The task is to find, among 11 crystals that contain palladium, one whose shear modulus is 36.2 GPa to within 2.0 GPa. Each candidate is calculated in turn with LDA in the unnamed code.

We start from known values. The formation energy of each candidate has been calculated before, and the table shows the results.

| candidate | structure | formation energy (eV/atom) |
|---|---|---|
| Cr2Pd5Pt | I4/mmm | -0.0532 |
| Pd2AsP3 | P1 | -0.4420 |
| CePdSn | half-Heusler | -0.7532 |
| CoNiPd2Ge4 | Pm | -0.3973 |
| NiCuPdSb | Pmmm | -0.1408 |
| YPdSn | half-Heusler | -0.9193 |
| ScPdSn | half-Heusler | -0.8799 |
| PdAs2 | C2/c | -0.2895 |
| LiPd7 | Fm-3m | -0.1685 |
| PdPtSi2 | Pmc2_1 | -0.6911 |
| PdAsP | Cc | -0.3813 |

Earlier calculations on crystals that contain palladium show that the shear modulus mostly increases with the formation energy. This rule, which we apply only to crystals that contain palladium, guides the choice.

The first candidate is PdAs2, and its shear modulus comes out as 46.4 GPa. This is too high, so we turn to a crystal with a lower formation energy: Pd2AsP3, with -0.4420 eV/atom. It gives 59.9 GPa. The value for Pd2AsP3 is further from the target than before. This shows that the formation energy alone does not fix the result, and the search continues. Since the value is too high, we look for a lower formation energy. CePdSn, at -0.7532 eV/atom, gives 35.8 GPa. Since this crystal meets the target, the search is finished after three runs.